Locating a wanted elastic constant C11 among crystals that contain germanium

Which of 11 crystals that contain germanium has an elastic constant C11 of 156.2 GPa, within 6.0 GPa? The elastic constant C11 is calculated with PET-OMat-S in UPET 0.3.1, one candidate at a time.

The following table lists the volume per atom of each candidate, taken from earlier calculations.

| candidate | volume per atom (Å³) |
|---|---|
| Fe6Si3GeSn2 (P-6m2) | 14.455 |
| Pd4Si3Ge (R3) | 14.989 |
| TiVGe (P4/nmm) | 15.218 |
| GdHf2Ge2 (I4/mmm) | 21.794 |
| Mn6SiGe (P4/mmm) | 11.966 |
| BeGeAsP (R3m) | 18.938 |
| Ti3V3Si2Ge (P-62m) | 14.801 |
| Ru4SiGe3 (R3) | 14.297 |
| PtIrGe (half-Heusler) | 16.444 |
| Si4GeSnC4 (P3m1) | 13.354 |
| Mn3CrGe4 (R3) | 13.879 |

Since earlier results for crystals that contain germanium show that those with a larger volume per atom mostly have a lower elastic constant C11, the volume per atom of each candidate offered a guide to where its elastic constant C11 would lie. The first result is that of PtIrGe: 286.8 GPa. With the value too high, a candidate with a larger volume per atom follows. GdHf2Ge2, whose volume per atom is 21.794 Å³, gives 104.2 GPa. With the value too low, a candidate with a smaller volume per atom follows. BeGeAsP, whose volume per atom is 18.938 Å³, gives 138.7 GPa. Taken together, the results so far and the rule that guided the search place the volume per atom of the wanted crystal between 16.444 Å³ and 18.938 Å³. None of the candidates still untried falls within that interval, so the search ends here after three runs. The closest result was that of BeGeAsP, at 138.7 GPa.